The aim was a minimum direct gap of 2.12 eV for SrLa2SnO6 (P2_1/c), within 0.01 eV, by varying the pressure. Calculations used RPBE in Quantum ESPRESSO. We took the structures from earlier relaxations with PBEsol. Only 0, 1.5, 3 and 6 GPa are available as settings for the runs.

A first calculation at 1.5 GPa yields 2.09 eV. Since the result is too low, we tried 6 GPa to see the trend. It gives 2.19 eV.

A straight line through the last two runs points to about 2.9 GPa. The run at 3 GPa, the nearest setting, gives 2.12 eV. This is within the tolerance, and the search ends.